Target: an electronic permittivity of 6.129, within 0.200, among 10 crystals of space group C2/m. Each candidate is calculated in turn with PBEsol in VASP 6.6.1.

From earlier calculations, the band gap of each candidate is:

| candidate | band gap (eV) |
|---|---|
| Ta2CdO6 | 3.7 |
| Na3Y2InS6 | 1.9 |
| Al2Cu3RhO6 | 1.6 |
| YAl2InN4 | 1.9 |
| TiMoN2O2 | 1.5 |
| Ga2Si2O7 | 3.7 |
| HfSi2GeO8 | 3.2 |
| ScGaCu2O4 | 1.3 |
| Na2AlGaO4 | 3.8 |
| Sc2AlAg3O6 | 2.0 |

Earlier results for crystals of space group C2/m show that those with a larger band gap mostly have a lower electronic permittivity. This guides the choice of candidates.

First up is YAl2InN4, at 7.765. With the result too high, the search moves to HfSi2GeO8, whose band gap is 3.2 eV, a larger value. It yields 4.171. Next, Sc2AlAg3O6, picked for its smaller band gap of 2.0 eV because the last value was too low. It returns 6.128. That matches the target of 6.129, and the search ends after three runs.